Candidates from a set of 13 crystals of three elements are calculated in turn, with AM05 in VASP 6.6.1, until one has a minimum direct gap within 0.2 eV of 4.7 eV. The geometries come from an earlier relaxation with r2SCAN. Listed below is the mean atomic mass, already available, for each candidate.

```
candidate  structure  mean atomic mass (u)
TaNbO5          P2/m                  50.6
InPO4       I4_1/amd                  35.0
CaMoO4        I4_1/a                  33.3
La3Au3As4      I-43d                 130.7
Lu3NbO7         Cmcm                  66.3
Ga2CdS4       spinel                  54.3
TlCu7O4         C2/m                  59.4
SrHfO3           R-3                  62.8
ScPO4       I4_1/amd                  23.3
LaTaO4        P2_1/c                  64.0
LiNbO3           R3c                  29.6
TlAgS           Pnma                 114.8
Zr3Ge3N8          C2                  43.1
```

Among crystals of three elements, a higher mean atomic mass has mostly gone with a smaller minimum direct gap in earlier results. The choice of candidates follows this. The calculation for TaNbO5, the first candidate, yields 1.8 eV. The value lies below the target. Next comes ScPO4, which has a lower mean atomic mass, namely 23.3 u, and gives 4.9 eV. This crystal fulfils the condition. The search ends after two runs.